This page records a search among 12 crystals that contain cadmium for a minimum direct gap of 1.48 eV (tolerance 0.06 eV). Each candidate was calculated individually with r2SCAN as implemented in the unnamed code.

For each candidate, the volume per atom has already been calculated. These values are collected below.

| candidate | structure | volume per atom (Å³) |
|---|---|---|
| Zr2CdPbS6 | Pmm2 | 26.7 |
| ZnCdSeS | Pmm2 | 23.9 |
| CaCdPF | P4/nmm | 18.4 |
| Mg2CdSe3 | Cc | 27.1 |
| CdP2 | Pna2_1 | 23.4 |
| Na2SrCdSb2 | Pmc2_1 | 29.6 |
| KCdF3 | cubic perovskite | 16.9 |
| Rb4CdAsP | R3m | 41.9 |
| Al2Cd3SnO8 | Cm | 12.2 |
| Li4Cd2GeSnS8 | Pm | 22.1 |
| ZnCdTe2 | P-4m2 | 31.8 |
| K4CdP2 | R-3m | 36.1 |

Within crystals that contain cadmium, the volume per atom and the minimum direct gap have mostly moved in opposite directions in earlier results, those with a larger volume per atom having a smaller minimum direct gap. The next candidate is chosen accordingly.

The value obtained for K4CdP2, the starting candidate, is 1.26 eV.

As the result falls short of the target, the search moves to a smaller volume per atom. The next candidate, ZnCdTe2 (31.8 Å³), yields 1.35 eV.

Linear estimate from the last two results: a volume per atom of about 25.6 Å³. The closest remaining candidate is Zr2CdPbS6, at 26.7 Å³. It gives 1.33 eV.

Contrary to the rule of thumb, the result for Zr2CdPbS6 moved away from the target, so the volume per atom is evidently not the only factor. The search continues. The next candidate is ZnCdSeS, selected for its smaller volume per atom of 23.9 Å³, since the previous value was too low. Its result is 1.46 eV.

This crystal meets the target within the tolerance and is the one sought.